## Screening crystals that contain selenium for a target minimum direct gap

Runs with RPBE in Quantum ESPRESSO are made on 10 crystals that contain selenium, one candidate at a time, to find one with a minimum direct gap of 1.864 eV to within 0.070 eV. Before these calculations, all structures were relaxed with PBEsol. Below, for each candidate, is its mean atomic mass, which is known beforehand.

| candidate | structure | mean atomic mass (u) |
|---|---|---|
| VCu3Se4 | P-43m | 70 |
| ZrHfTi2Se8 | Pm | 83 |
| FePdAs2Se2 | P2_1 | 78 |
| PbSe | rock salt | 143 |
| Mg3Te2Se | P3m1 | 68 |
| Zn3CdSe4 | P-43m | 78 |
| Zn3HgSeS3 | P3m1 | 71 |
| WSe3 | P4/mbm | 105 |
| TaCu3Se4 | P-43m | 86 |
| CdSe | zinc blende | 96 |

As a guide: in earlier results for crystals that contain selenium, a higher mean atomic mass usually came with a smaller minimum direct gap.

We begin with Zn3HgSeS3. Its minimum direct gap is calculated as 1.022 eV.

That is too low, so a crystal with a lower mean atomic mass is next: Mg3Te2Se, whose mean atomic mass is 68 u. It gives 2.055 eV.

As the result is above the target, the next candidate should have a higher mean atomic mass. VCu3Se4, at 70 u, comes out at 1.243 eV.

Left the search there after three runs. On present results and the search rule, the wanted mean atomic mass lies between 68 u and 70 u, but no candidate left untried comes within those bounds. The nearest miss was Mg3Te2Se at 2.055 eV.